Goal: a substitution energy of -2.1 eV, with a tolerance of 0.1 eV. Candidates: 9 aluminium-doped crystals. Method: SevenNet-0 in SevenNet 0.13.0, one crystal per run.

Candidates and their change in volume per atom, from earlier calculations:

| candidate | crystal structure | defect | change in volume (%) |
|---|---|---|---|
| ScZrAgSe4 | Imma | Al-doped, cell of 28 atoms | -1.2 |
| InCuO2 | R-3m | Al-doped, cell of 28 atoms | -4.1 |
| Zn3Hg2Se3S2 | R3m | Al-doped, cell of 30 atoms | -1.3 |
| SiGe | zinc blende | Al-doped, cell of 32 atoms | 0.7 |
| Si9Ge7 | P3m1 | Al-doped, cell of 48 atoms | 0.6 |
| CoSi | P2_13 | Al-doped, cell of 32 atoms | 0.6 |
| LiGaTe2 | I-42d | Al-doped, cell of 40 atoms | 0.0 |
| HgCdTe2 | R3m | Al-doped, cell of 28 atoms | -1.1 |
| GaW3 | Pm-3n | Al-doped, cell of 32 atoms | 0.0 |

Earlier results for aluminium-doped crystals show that a larger change in volume per atom mostly goes with a higher substitution energy. This guides the choice.

Al-doped GaW3 comes first, with a substitution energy of -0.5 eV. To bring the value down, the next candidate has a smaller change in volume per atom: Al-doped Zn3Hg2Se3S2 (-1.3 %). It returns -2.0 eV. Done in two runs: this crystal is the one that was looked for.